**Adjusting share of Te replaced by S to reach a set lattice parameter a for InTe (single layer)**

At which share of Te replaced by S does the lattice parameter a of InTe (single layer) reach 4.258 Å, within 0.020 Å? This is answered with PBEsol calculations in GPAW. The accessible settings are limited to 0, 33.3, 50, 83.3 and 100 %, and no intermediate values can be run.

The first run, at 100 %, gives 3.833 Å. Because the opening run used the extreme setting and fell short of the target, the remaining options all lie on one side of it. Next in line is 50 %, with a result of 4.039 Å. The last step went the right way but not far enough, so the next run is at 0 %, further on. It gives 4.268 Å. This is within the tolerance of the target, and the search ends.